The target is a maximum zone-centre phonon frequency without LO shift of 207.92 cm⁻¹, with a tolerance of 10.00 cm⁻¹, and the candidates are 11 crystals of space group I-4. Their maximum zone-centre phonon frequency without LO shift is calculated one by one with r2SCAN in the unnamed plane-wave code.

Each candidate's mean atomic mass is known from the outset and is listed below.

```
candidate   mean atomic mass (u)
TiSnS4                      49.1
ZnCu2GeTe4                  96.9
Zr2SiGeO8                   34.3
LiAl2AgS4                   37.1
LiAl2AgSe4                  60.6
LiAgB2S4                    33.1
AlGaAu2S4                   77.4
MgCdSi2P4                   39.6
Na2GaInS4                   44.8
Al2CuAgTe4                  92.0
LiAl2AgTe4                  84.9
```

Earlier results for crystals of space group I-4 indicate that a higher mean atomic mass mostly goes together with a lower maximum zone-centre phonon frequency without LO shift. The choice of candidates was based on this. Starting with AlGaAu2S4, the calculated maximum zone-centre phonon frequency without LO shift is 426.52 cm⁻¹. As this is above the target, the next candidate is ZnCu2GeTe4, whose mean atomic mass of 96.9 u is higher. Its calculation yields 213.90 cm⁻¹. This value meets the target within the tolerance, so this crystal is the one being looked for.